## Finding the biaxial strain in the (001) plane that gives TaNbP2 (Imm2) a chosen volume per atom

At which biaxial strain in the (001) plane does the volume per atom of TaNbP2 (Imm2) reach 15.51 Å³, to within 0.01 Å³? Calculations with PBEsol in VASP are used to find out. Only the settings 0, +0.5, +1 and +1.5 % are available for calculation.

Starting at +1 %, we obtain 15.65 Å³.
The current value is too high. It is known that stretching a crystal usually gives it more volume, so the appropriate next step is +0.5 %, for which the value is 15.58 Å³.
A straight line through the last two runs reaches the target at about 0.00 %. The nearest available setting is 0 %, which gives 15.51 Å³.
That meets the target: at 0 % the result is 15.51 Å³, found after three runs.